The aim is to identify which of 13 crystals that contain hafnium has a maximum zone-centre phonon frequency without LO shift of 194 cm⁻¹, within 20 cm⁻¹. The maximum zone-centre phonon frequency without LO shift is calculated for one candidate at a time, using RPBE in SIESTA. The following table lists the candidates and their known mean atomic mass.

```
candidate	structure	mean atomic mass (u)
HfNbC2	P4/mmm	73.9
HfNiSi	half-Heusler	88.4
HfN	rock salt	96.2
HfC	rock salt	95.3
HfNbCl6	Fm-3m	60.5
HfTiO4	I-4m2	48.4
HfSiO4	F-43m	45.1
HfSi2GeO8	Immm	36.3
LiHf2	I4/mmm	121.3
HfSiC2	P-4m2	57.6
Hf2Co	antifluorite	138.6
HfMoN2	P-3m1	75.6
HfPbO3	cubic perovskite	86.7
```

The selection of candidates is guided by earlier results for crystals that contain hafnium, in which a higher mean atomic mass mostly goes with a lower maximum zone-centre phonon frequency without LO shift.

HfTiO4 is taken as the first candidate. The calculated maximum zone-centre phonon frequency without LO shift is 642 cm⁻¹. The value lies above the target. The search therefore moves to HfN, whose mean atomic mass of 96.2 u is higher, and obtains 459 cm⁻¹. The target has been exceeded, which calls for a higher mean atomic mass. The next candidate is LiHf2, with 121.3 u, and the result is 387 cm⁻¹. As the result is too high, a candidate with a higher mean atomic mass is taken next. For Hf2Co (138.6 u), the calculation gives 196 cm⁻¹. This crystal is therefore the one sought, and the search ends after four runs.